## Finding the strain along [100] under uniaxial stress that gives Fe4CoPt5 (P4/mmm) a chosen mean nearest-neighbour distance

Our question is at what strain along [100] under uniaxial stress the mean nearest-neighbour distance of Fe4CoPt5 (P4/mmm) reaches 2.6426 Å, allowing a tolerance of 0.0030 Å. To answer it, we run calculations with PBEsol in the unnamed plane-wave code. Only -2.25, -1.5, -0.75 and 0 % are available as settings for the runs, and any answer must be chosen from among them.

We begin with a first run at 0 %, which gives 2.6499 Å.

With a value that is too high, we can use what physics tells us to pick the next setting. In this case stretching a crystal usually moves its atoms apart, which points toward −1.5 %, and that setting gives 2.6340 Å.

The last two runs define a straight line that crosses the target at around −0.69 %. At −0.75 %, the closest setting to that, the result is 2.6481 Å.

The target 2.6426 Å lies between the results for −1.5 % and −0.75 %, which are neighbouring settings, yet neither result falls within the tolerance. The closer of the two is −0.75 %, with 2.6481 Å. A straight line between the two results would reach the target at about −1.04 %.

Before moving on, let us collect the runs we have just described in one table, keeping the order in which they were done.

```
strain (%)  mean nearest-neighbour distance (Å)
0                                        2.6499
−1.5                                     2.6340
−0.75                                    2.6481
```